Problem: find the share of Ta replaced by Nb at which the density of Ta6CN2 (P-31m) reaches 15.0 g/cm³ within 0.4 g/cm³. The density is calculated with PET-OMat-S in UPET. Calculations are available only at the following settings: 0, 33.3, 66.7, 83.3 and 100 %.

Starting at 83.3 %, the result is 9.1 g/cm³. The value is below the target. To find which way the setting must move, a second run is made at 33.3 %, which gives 12.7 g/cm³. A straight line through the last two runs reaches the target at about 1 %. The nearest available setting is 0 %, which gives 15.2 g/cm³. The tolerance is met, and no further runs are needed. The search took three runs.

All runs described above are listed below in the order in which they were made.

| share replaced (%) | density (g/cm³) |
|---|---|
| 83.3 | 9.1 |
| 33.3 | 12.7 |
| 0 | 15.2 |